This memo sets out a search among 15 crystals that contain tin for a minimum direct gap of 0.513 eV within 0.100 eV, calculating one candidate at a time with rVV10 in the unnamed plane-wave code.

The mean nearest-neighbour distance of each candidate is known from earlier calculations and is listed below.

| candidate | structure | mean nearest-neighbour distance (Å) |
|---|---|---|
| SnPb5O6 | Pm | 2.297 |
| In2CdSnO4 | P4mm | 2.230 |
| Ge4Sn4TeSe7 | Pm | 2.718 |
| CdSn5O6 | Pm | 2.163 |
| ScGeSnSbSe5 | P3m1 | 2.818 |
| SrZrSnPbO6 | F-43m | 2.244 |
| Ba3Ti2SnO9 | Cmm2 | 2.132 |
| SnPbO3 | P4mm | 2.169 |
| SnPS3 | Pc | 2.219 |
| Sn3Se2S4 | P-3m1 | 2.667 |
| MgSnSe2 | P4/nmm | 2.762 |
| ZnSnSe2 | P-6m2 | 2.600 |
| SnBr2F2 | Cmmm | 2.273 |
| GeSnF4 | P2_1 | 2.031 |
| Nb2Sn3S10 | C2/m | 2.500 |

Among crystals that contain tin, a larger mean nearest-neighbour distance has generally gone with a smaller minimum direct gap in earlier results, and the search is steered accordingly.

The first calculation, for Ge4Sn4TeSe7, yields 0.707 eV. Being too high, this points towards a larger mean nearest-neighbour distance. The candidate MgSnSe2, with a mean nearest-neighbour distance of 2.762 Å, gives 0.465 eV. That matches the target of 0.513 eV, so this is the crystal being looked for.